**Finding a crystal with a set effective electron mass among crystals that contain yttrium**

The task is to find, among 15 crystals that contain yttrium, a crystal whose effective electron mass is 0.93 mₑ to within 0.03 mₑ. Each candidate is calculated separately using VASP with mBJ. For the structures I used geometries previously relaxed with PBE. I start from earlier calculations, which give the band gap for every candidate:

```
candidate     structure  band gap (eV)
Y2O3              P-3m1            5.5
YScIn2N4            P-1            1.9
YSc4Al4InN10        P-1            1.9
CaYScO4            I4mm            4.7
Y3AlO6               R3            6.1
CaYGaO4            I4mm            5.1
YGa2BN4              Pm            2.1
YGa2N3             Immm            1.9
Y2ScAlO6         P4/mmm            3.4
YAlN2              Ima2            2.7
YGaInN3            I4mm            1.0
YSc2InN4           P4mm            1.4
YAlN2              R-3m            1.6
YSc2GaN4         P4/mmm            1.3
YScIn2N4           Pmm2            2.2
```

I used a trend from earlier results for crystals that contain yttrium. Those with a larger band gap mostly also have a larger effective electron mass.

The first calculation, for YScIn2N4 (Pmm2), gives 0.28 mₑ. The value is too low. So the next pick is CaYGaO4, whose band gap is larger, at 5.1 eV. It gives 0.80 mₑ. Since the result is too low, I moved to Y2O3, whose band gap is larger at 5.5 eV. The result is 0.92 mₑ. This is the crystal I was looking for, so the search ends after three runs.